Screening crystals that contain silicon for a set value of maximum zone-centre phonon frequency without LO shift

Candidates from a set of 10 crystals that contain silicon are calculated in turn, with PBE in VASP 6.6.1, until one has a maximum zone-centre phonon frequency without LO shift within 30.0 cm⁻¹ of 836.8 cm⁻¹. The mean nearest-neighbour distance of each candidate is known from earlier calculations and is listed below.

```
candidate,structure,mean nearest-neighbour distance (Å)
CaMg7Si4,P-43m,2.779
HfMoSi,half-Heusler,2.665
Si3C,R3m,2.031
TiSi2O6,C222,1.650
ZnSiO3,C2/m,1.776
CoRuSi2,P4/mmm,2.457
ZrTiPt2Si2,Pmn2_1,2.533
AgSi3,P-6m2,2.761
WSiO4,P-42_1m,1.817
HfSiN2,P4/mmm,2.230
```

Previous results for crystals that contain silicon relate the two properties. Those with a larger mean nearest-neighbour distance mostly have a lower maximum zone-centre phonon frequency without LO shift, and this directs the choice.

Starting with AgSi3, the result is 209.6 cm⁻¹. Since the value is too low, the search moves to a smaller mean nearest-neighbour distance. ZnSiO3, with 1.776 Å, gives 884.2 cm⁻¹. A straight line through the two most recent points reaches the target at a mean nearest-neighbour distance of roughly 1.845 Å. The nearest candidate left is WSiO4, at 1.817 Å, and its result is 847.0 cm⁻¹. This is the crystal sought. The search ends after three runs.